The question was which of 9 crystals of space group Cmcm would give a formation energy of -0.625 eV/atom, with a tolerance of 0.090 eV/atom. Candidates were calculated one after the other with r2SCAN in the unnamed plane-wave code. The mean nearest-neighbour distance of each candidate was already known from earlier calculations and is listed below.

| candidate | mean nearest-neighbour distance (Å) |
|---|---|
| TlGeI3 | 3.1054 |
| V3Ru | 2.5406 |
| ZrGe2 | 2.6785 |
| MgTi2O5 | 1.8859 |
| ThAl | 2.9114 |
| BaAsF | 2.5987 |
| ZrPb2 | 3.0964 |
| Cs2InAgBr3Cl3 | 2.8365 |
| ZrSn2 | 2.9737 |

We used a trend seen in earlier results for crystals of space group Cmcm: a larger mean nearest-neighbour distance mostly went with a higher formation energy.

We started with ZrSn2, which gave -0.422 eV/atom. That was too high, so a crystal with a smaller mean nearest-neighbour distance came next: ThAl, whose mean nearest-neighbour distance was 2.9114 Å. It gave -0.368 eV/atom. Against expectation from the rule of thumb, the value for ThAl moved away from the target, so other factors besides mean nearest-neighbour distance played a part. The search was continued. Since the value was too high, the next candidate had a smaller mean nearest-neighbour distance. This was ZrGe2, with a mean nearest-neighbour distance of 2.6785 Å, and it gave -0.630 eV/atom. This crystal met the requirement, and no further candidates were checked.